Aim: find the share of As replaced by P at which InAs (zinc blende) has a mean nearest-neighbour distance of 2.5582 Å, within 0.0040 Å, using r2SCAN in VASP 6.6.1. Runs are possible only at 0, 25, 50, 75 and 100 %.

First run at 50 %: 2.5870 Å. The result is too high. To find the direction, a second run is made at 75 %, which gives 2.5720 Å.

A straight line through the last two runs reaches the target at about 98 %. The nearest available setting, 100 %, gives 2.5567 Å. With this result inside the tolerance, the search is complete.